Using VASP with LDA, we search for the strain along [010] under uniaxial stress at which Al4AsP3 (Amm2) has a minimum direct gap of 1.197 eV, to within 0.007 eV. All calculations start from structures relaxed earlier with r2SCAN. Runs can be done at -1.2, 0, +1.2 and +2.4 %, but not at any setting in between or beyond.

A first calculation at 0 % yields 1.336 eV. We are above the target, and with only one run we cannot say which way to go. Trying +1.2 % gives 1.272 eV. A linear estimate from the last two runs points to about +2.6 %. We use +2.4 %, the nearest setting we can run, and obtain 1.195 eV. That is close enough to the target of 1.197 eV, so the search ends after three runs.